## Which of the crystals that contain molybdenum came closest to the wanted maximum zone-centre phonon frequency without LO shift

Which of 14 crystals that contain molybdenum had a maximum zone-centre phonon frequency without LO shift of 426 cm⁻¹, within 20 cm⁻¹? To find out, we calculated the maximum zone-centre phonon frequency without LO shift of one candidate at a time, using SevenNet-0 in SevenNet 0.13.0.

For each candidate, the mean nearest-neighbour distance was available from earlier calculations, and we gathered these values into the table below.

| candidate | mean nearest-neighbour distance (Å) |
|---|---|
| TiMoN2 (R-3m) | 2.09 |
| TiNbRuMo (F-43m) | 2.74 |
| TaAl5CuMo (P4/mmm) | 2.72 |
| Ba2ZnMoO6 (Fm-3m) | 2.17 |
| Cr2Mo4CN5 (P3m1) | 2.13 |
| NbCrMoN3 (Imm2) | 2.08 |
| TiNbAlMo (F-43m) | 2.77 |
| TiMoC (I-4m2) | 2.08 |
| TaMoC2 (P4/mmm) | 2.21 |
| NiMo (CsCl type) | 2.59 |
| CrMo3N4 (P2/m) | 2.12 |
| NbPt6Mo (P-6m2) | 2.78 |
| AlMoB3 (Cm) | 2.02 |
| CaMoSnO6 (P312) | 2.02 |

Among crystals that contain molybdenum, a larger mean nearest-neighbour distance had mostly gone together with a lower maximum zone-centre phonon frequency without LO shift in earlier results. This pattern helped us decide which candidate to try.

We began with Cr2Mo4CN5 and obtained a maximum zone-centre phonon frequency without LO shift of 607 cm⁻¹. Since the value was too high, the next candidate needed a larger mean nearest-neighbour distance. We took TaMoC2 (2.21 Å), which gave 432 cm⁻¹. This was the crystal we had been looking for, so the search stopped here.